Search for a given maximum zone-centre phonon frequency without LO shift among crystals that contain lead

The question was which of 8 crystals that contain lead had a maximum zone-centre phonon frequency without LO shift of 227 cm⁻¹, within 20 cm⁻¹. The maximum zone-centre phonon frequency without LO shift was calculated for one candidate at a time with r2SCAN in the unnamed code.

Earlier calculations had given the mean nearest-neighbour distance for each candidate, listed in the table below.

```
candidate                  mean nearest-neighbour distance (Å)
PbCl2 (Pnma)                                            2.8532
SiPbO4 (F-43m)                                          1.6740
BaPbO3 (R3m)                                            2.3234
Li2PbF6 (P321)                                          1.9975
PbS (rock salt)                                         2.9871
BaTi2PbO6 (Pmm2)                                        2.0236
SiPbO3 (cubic perovskite)                               2.0088
SiGe2Pb3 (P3m1)                                         2.7185
```

The search was guided by a trend seen earlier for crystals that contain lead: where the mean nearest-neighbour distance was larger, the maximum zone-centre phonon frequency without LO shift was mostly lower.

The calculation for BaTi2PbO6, the starting candidate, gave 781 cm⁻¹.

The value lay above the target, so PbCl2, with a larger mean nearest-neighbour distance (2.8532 Å), followed. It gave 223 cm⁻¹.

The crystal therefore met the requirement, and the search stopped here.